**Minimum direct gap of SiGeO4 (P6_3) as a function of pressure**

Target: a minimum direct gap of 4.621 eV ± 0.020 eV for SiGeO4 (P6_3), by adjusting the pressure. Calculations: PBE, VASP 6.6.1. Settings available for runs: 0, 3, 6, 9 and 12 GPa. Intermediate values are not covered.

Starting at 3 GPa, the result is 4.428 eV.

Too low, but one run alone gives no direction. A second run at 6 GPa gives 4.539 eV.

A straight line through the last two runs reaches the target at about 8.2 GPa. The nearest available setting is 9 GPa, which gives 4.624 eV.

The result lies within the tolerance, and the search ends after three runs.